This search runs through 15 crystals of space group P3m1 one at a time, calculating the minimum optical phonon frequency with vdW-DF-cx in SIESTA 5.4.2, until one gives 32.71 cm⁻¹ within 4.00 cm⁻¹. From earlier calculations, the volume per atom is known for each candidate. The values are:

```
candidate    volume per atom (Å³)
LaYO3                      14.818
Pb2PH                      23.576
MgCoO2                     11.802
YAlO3                      11.729
Zn2NCl                     16.509
ScInCS                     20.794
ZnCdSeS                    23.565
CrWSe2S2                   18.217
CdSn2Se2S                  24.843
MgZnSeS                    23.402
MgCd2SeS2                  25.942
Ga3InTe2Se2                28.897
MgHgSe2                    28.660
Cd2HgSeS2                  26.945
ScInGeS                    24.820
```

Among crystals of space group P3m1, a larger volume per atom has mostly gone with a lower minimum optical phonon frequency in earlier results. The search uses this as a guide.

1. The search starts with YAlO3, which gives 149.86 cm⁻¹.
2. This is too high, so the next candidate has a larger volume per atom: MgHgSe2, with 28.660 Å³. It gives 35.32 cm⁻¹.

The search ends with this crystal.